Screening crystals of space group P-62m that contain arsenic by their lattice parameter a

Here 12 crystals of space group P-62m that contain arsenic are checked one at a time for a lattice parameter a of 7.266 Å, to within 0.050 Å, using SevenNet-0 in SevenNet.

Already known for all candidates is the mean atomic mass, listed below.

```
candidate,mean atomic mass (u)
MnPdAs,78.76
CrFeAs,60.92
CrCoAs,61.95
CaAgAs,74.29
Zr10Al3As3,76.12
CrNiAs,61.87
Ca2AsH3O6,21.17
MnRuAs,76.98
Ca3Ag3As2P,69.41
V6As5P,59.27
Mn2As,61.60
CrPtAs,107.33
```

Earlier results for crystals of space group P-62m that contain arsenic show that those with a higher mean atomic mass mostly have a larger lattice parameter a. We use this to choose the next candidate.

Candidate one is Ca3Ag3As2P, which gives 7.193 Å. Since the result is too low, we turn to CaAgAs, which has a higher mean atomic mass (74.29 u). It gives 7.267 Å. That matches 7.266 Å within the tolerance, so this is our crystal.